## Finding the pressure that gives Li2AuSn (F-43m) the wanted lattice parameter a

This section asks which pressure gives Li2AuSn (F-43m) a lattice parameter a of 6.35 Å, within 0.01 Å. Each run is a PET-OMat-S calculation in UPET 0.3.1. The calculations are limited to a fixed set of settings, namely 0, 1.5, 3, 4.5 and 6 GPa.

A first calculation at 0 GPa yields 6.54 Å. So far the value is too high. Since pressure usually shortens the lattice parameters, the next run moves to the side that this points to, with 1.5 GPa, and gives 6.48 Å. A linear estimate from the last two results puts the target near 4.8 GPa. We therefore run at 4.5 GPa, the closest available setting, and obtain 6.39 Å. From a linear estimate based on the last two runs, the target lies at about 5.8 GPa. Running at 6 GPa, the nearest available setting, yields 6.35 Å. This is close enough to the target of 6.35 Å, within the tolerance, and the search ends after four runs.